The mean nearest-neighbour distance of PtSi (Pnma) depends on the thickness of a film with (110) faces, and the task is to find the setting at which it equals 2.352 Å within 0.001 Å. All calculations use PBEsol in the unnamed code. Runs can be carried out only at 4.5, 6.1, 7.6 and 9.1 Å, so the answer has to be found among these settings.

The first calculation, at 7.6 Å, gives 2.358 Å. This is too high, and a single run does not show which way the setting should move, so a second run is made at 6.1 Å. It gives 2.352 Å. The value now agrees with the target of 2.352 Å within the tolerance, and the search is complete after two runs.